# Protocol: finding a chosen minimum direct gap within a set of crystals of four elements

The task is to find, among 10 crystals of four elements, one with a minimum direct gap of 2.137 eV ± 0.200 eV. Candidates are calculated one after another with GLLB-SC in GPAW. Lattice and atomic positions were taken from an earlier relaxation carried out with r2SCAN. As a guide, the mean atomic mass of each candidate, already known, is listed in the following table.

```
candidate           mean atomic mass (u)
Sn4Te2SeS (Pm)                       105
NaSn2BiO6 (P4mm)                      57
Cs2NaYCl6 (Fm-3m)                     59
KTi2BiO6 (Fm-3m)                      44
YAlInN3 (Imm2)                        45
Ba2HfTiO6 (Pmm2)                      60
Mg3Zn2Cd3S8 (C2/m)                    50
Rb2IBrO6 (R3m)                        47
Cd6Te4SeS (P3)                       108
MgZnHgS3 (P3m1)                       64
```

For crystals of four elements, earlier results suggest that the mean atomic mass and the minimum direct gap mostly move in opposite directions. Candidates with a higher mean atomic mass are therefore expected to have a smaller minimum direct gap.

Candidate 1 is Cs2NaYCl6, giving 8.720 eV. The result lies above the target, which points to a higher mean atomic mass. The next candidate is Cd6Te4SeS, with 108 u, and it gives 1.044 eV. A linear estimate from the last two results places the target near a mean atomic mass of 101 u. The closest remaining candidate is Sn4Te2SeS, with 105 u, which yields 1.372 eV. The result lies below the target, which points to a lower mean atomic mass. The next candidate is MgZnHgS3, with 64 u, and it gives 1.951 eV. The result matches the target of 2.137 eV within the tolerance, and this crystal is the one sought. The search ends after four runs.